For Sr3ZrHfTiO9 (Amm2), the pressure is sought at which the mean nearest-neighbour distance equals 2.116 Å, with a tolerance of 0.002 Å. The values are obtained from calculations with r2SCAN in VASP. Calculations can be performed only at the following settings: 0, 3, 6 and 12 GPa.

The starting point is 0 GPa, which gives 2.134 Å. The result so far is too high. The relation that pressure usually brings the atoms closer together determines the side on which the search continues, and the calculation at 6 GPa yields 2.115 Å. This agrees with the target within the tolerance, so no further calculation is required. Interpolating between the calculated points, the target of exactly 2.116 Å would be reached at approximately 5.68 GPa.